The aim is the strain along [0001] under uniaxial stress that brings the volume per atom of MgZnSe2 (P-6m2) to 23.262 Å³ within 0.020 Å³. The calculations use PBEsol in GPAW. Calculations are available only at 0, +1, +2 and +3 %.

At +2 %, the first calculation yields 23.392 Å³. It is known that stretching a crystal usually gives it more volume. As the result was too high, the search moved to 0 % and obtained 23.133 Å³. The linear estimate from the last two runs places the target near +1.0 %. We run at +1 %, the closest available setting, and obtain 23.261 Å³. With this, the search for 23.262 Å³ is complete after three runs.